Finding the biaxial strain in the (001) plane at which CdHg3Te2Se2 (Pm) has the desired mean nearest-neighbour distance

The aim is to find the biaxial strain in the (001) plane at which the mean nearest-neighbour distance of CdHg3Te2Se2 (Pm) comes to 2.692 Å, within 0.002 Å. Calculations with PBEsol in VASP are used for this. Calculations are possible at -3.6, -2.4, -1.2 and 0 % and at no other settings.

The search begins at 0 %, with a result of 2.696 Å. It is known that stretching a crystal usually moves its atoms apart. With the current value too high, this points to -1.2 % as the next setting, which gives 2.685 Å. Since -1.2 % and 0 % are neighbours among the available settings and bracket the target of 2.692 Å without either meeting the tolerance, no suitable setting exists. The better of the pair is 0 %, which gives 2.696 Å. A linear fit between the two results puts the crossing at about -0.4 %.